The question considered here is at which strain along [001] under uniaxial stress the uniaxial stress of ZrNiPt2Si4 (Pm) reaches 1.427 GPa, to within 0.200 GPa. It is answered by calculations with PET-OMat-S in UPET 0.3.1. Only the settings -2.4, -1.2, +1.2 and +2.4 % are accessible to calculation.

Starting at +2.4 %, one obtains 1.927 GPa. The value obtained so far is too high. Since more stretching needs more tensile stress, the next run is made at +1.2 %, which gives 1.062 GPa. The search ends without a setting that satisfies the tolerance. The closest result, 1.062 GPa, belongs to +1.2 %. The target of 1.427 GPa lies between the results for +1.2 % and +2.4 %, and a straight line between them meets it at about +1.7 %.